### Worked example: tuning the mean nearest-neighbour distance of InClO (single layer) through the biaxial strain in its plane

Suppose we need InClO (single layer) with a mean nearest-neighbour distance of 2.3175 Å, within 0.0020 Å. Which biaxial strain in its plane achieves this? Calculations with PBE in Quantum ESPRESSO will tell. Calculations are available only at the following settings: -1.2, 0, +1.2 and +2.4 %.

We begin at +2.4 % and obtain 2.3319 Å. Physics tells us that stretching a crystal usually moves its atoms apart. With the current value too high, the search moves to 0 %, which gives 2.3008 Å.

Drawing a straight line through the last two points gives an estimate of about +1.3 %. We run the nearest setting, +1.2 %, and get 2.3162 Å. We have reached the target of 2.3175 Å within the tolerance, so we stop.